# How to pick, from crystals of three elements, a crystal with a given effective hole mass

In this example we have 11 crystals of three elements and want to find one whose effective hole mass is 1.430 mₑ, within 0.080 mₑ. The effective hole mass is calculated for one candidate at a time, using GLLB-SC in GPAW. The structures used here were not relaxed with the same method but had been relaxed beforehand with PBE.

The table below lists the band gap of all candidates, taken from calculations done earlier.

| candidate | structure | band gap (eV) |
|---|---|---|
| ZrSiC2 | P3m1 | 1.4 |
| HfSi5N8 | I-4 | 5.4 |
| Al3As2P | P3m1 | 2.5 |
| HfSi5N8 | Pm | 5.0 |
| ZnCd3Se4 | P3m1 | 1.4 |
| GaAlN2 | Cm | 4.4 |
| AlIn2P3 | P3m1 | 2.1 |
| Si7PbC8 | P3m1 | 0.6 |
| Ga3AlN4 | Pm | 3.6 |
| Si3GeO8 | P2/m | 5.9 |
| Sc2Si2O7 | C2/m | 7.9 |

To choose among the candidates, we rely on earlier results for crystals of three elements. In those, a larger band gap has mostly been accompanied by a larger effective hole mass.

To get started, we calculate ZnCd3Se4 and obtain 0.272 mₑ.

Since the result is too low, the next candidate should have a larger band gap. GaAlN2, at 4.4 eV, gives 0.579 mₑ.

To bring the value up toward the target, we pick a crystal with a larger band gap, namely HfSi5N8 (I-4) with 5.4 eV. It yields 1.868 mₑ.

Estimate by straight line: band gap ≈ 5.1 eV. Next HfSi5N8 (Pm) (5.0 eV): 1.373 mₑ.

That is close enough to 1.430 mₑ, which makes this crystal the one we wanted. We needed four runs to find it.